At which strain along [001] under uniaxial stress does the volume per atom of Al4GaAs5 (Imm2) reach 22.160 Å³, within 0.006 Å³? We answer this with LDA calculations in ABINIT 10.8.3. The setting must come from the list -0.5, 0, +0.5 and +1 %, as these are the only values at which a run is possible.

At 0 %, the starting point, the calculation yields 22.194 Å³.

The value so far is too high. Since stretching a crystal usually gives it more volume, the next run moves to -0.5 %, which gives 22.156 Å³.

The result is close enough to the target of 22.160 Å³, so no further run is needed.